**Selecting among crystals that contain lithium by band gap**

Which of 11 crystals that contain lithium has a band gap of 1.9 eV, within 0.1 eV? Calculations in VASP 6.6.1 with r2SCAN answer this, one candidate after another.

For every candidate, the mean atomic mass is known beforehand. The following table gives it.

```
candidate     structure  mean atomic mass (u)
Li3MgIn4          P-4m2                 63.05
Li3MgTl4          P-4m2                107.83
Li2MgSn        P6_3/mmc                 39.22
Li4SiGeS6            P1                 26.74
Li3BiO4           I-42m                 36.72
Li2HfN2           P-3m1                 44.08
LiF         zinc blende                 12.97
Li2ScInS4        P222_1                 37.74
LiNi3Cu3Sn         Amm2                 61.55
NaLiSe2           P-3m1                 46.97
CsLi3S2           P-3m1                 36.31
```

Earlier results for crystals that contain lithium help here. In them, mean atomic mass and band gap mostly move in opposite directions. The choice of candidate follows from this.

NaLiSe2 is the first candidate. It gives a band gap of 0.7 eV. The value is too low. We therefore choose a crystal with a lower mean atomic mass. That crystal is CsLi3S2, with 36.31 u. It gives 3.1 eV. The last two results define a straight line. That line reaches the target at a mean atomic mass of about 41.64 u. Of the candidates left, Li2MgSn is nearest (39.22 u). It yields 0.0 eV. The value lies below the target. So the next candidate should have a lower mean atomic mass. We take Li3BiO4, whose mean atomic mass is 36.72 u. The result is 1.9 eV. This value is close enough to 1.9 eV. The search is complete after four runs.